Tuning the density of Ge5Sn3 (P3m1) by varying the biaxial strain in the (11-20) plane

Which biaxial strain in the (11-20) plane brings the density of Ge5Sn3 (P3m1) to 5.40 g/cm³ within 0.01 g/cm³? PBE runs in VASP 6.6.1 decide it. The settings are limited to -3, -2, -1 and 0 %.

Run 1, at 0 %, gives 5.25 g/cm³. Because stretching a crystal usually lowers its density and the current value is too low, -1 % is tried next. It gives 5.33 g/cm³. By a linear estimate the target lies at about -1.9 %. Next run at -2 %, the nearest setting: 5.40 g/cm³. This meets the target: -2 %, with 5.40 g/cm³, after three runs.